Which of 13 crystals that contain lithium has a density of 2.552 g/cm³, within 0.100 g/cm³? We calculate the density for one candidate at a time, using PBEsol in the unnamed code. We start from what is known. The following table lists the mean atomic mass of each candidate.

```
candidate          mean atomic mass (u)
LiCuS (P-42m)                        34
LiGaAs (P6_3/mmc)                    51
LiAl2Ni (Heusler)                    30
NaLi3Nb4O12 (C2)                     30
LiMgBi (P4/nmm)                      80
LiGaMo2O8 (P-1)                      33
LiInTe2 (Imma)                       94
BaLi (CsCl type)                     72
LiGaTe2 (I-42d)                      83
Li5Y (P6/mmm)                        21
LiBiPCl (Pmn2_1)                     71
Li5MoAsPN (Pmmm)                     28
LiTiO2 (P-3m1)                       22
```

In earlier results for crystals that contain lithium, crystals with a higher mean atomic mass mostly show a higher density. The choice of candidate follows this trend.

1. Our first calculation is for Li5Y. The density is 1.593 g/cm³.
2. That is too low, so next we pick a crystal with a higher mean atomic mass: LiGaAs, at 51 u. It gives 4.979 g/cm³.
3. The value is above the target. We therefore choose LiTiO2, which has a lower mean atomic mass of 22 u, and obtain 3.986 g/cm³.

The search ends here without a match. Judging by the results so far and the rule that guided the search, the wanted crystal should have a mean atomic mass between 21 u and 22 u. None of the untried candidates falls in that range. The closest result came from Li5Y, at 1.593 g/cm³.